## Screening of crystals that contain silicon for a target shortest interatomic distance

Among 12 crystals that contain silicon, the aim was to find one with a shortest interatomic distance of 2.66 Å, within 0.04 Å. Each candidate was calculated separately with PBEsol in the unnamed code.

The following table lists the candidates with their mean atomic mass, which did not need to be calculated.

```
candidate            mean atomic mass (u)
NbSi2 (P6_222)                         50
SiO2 (P6_322)                          20
SiS2 (2H-MoS2 type)                    31
SiC (zinc blende)                      20
Si3N4 (Fd-3m)                          20
SiC (Pnma)                             20
Mg2Si (P4/nmm)                         26
Co2Si (Pnma)                           49
ZrSi (rock salt)                       60
Ru2Si (Pnma)                           77
SiO2 (P4_12_12)                        20
NiSi2 (Fm-3m)                          38
```

Since earlier results for crystals that contain silicon mostly paired a higher mean atomic mass with a larger shortest interatomic distance, this was used to decide which candidate to try. I started with SiO2 (P6_322), which gave 1.61 Å. Since the result was below the target, I moved to a higher mean atomic mass and took ZrSi (60 u). This gave 2.67 Å. This identified the crystal that had been sought, so no more candidates were checked.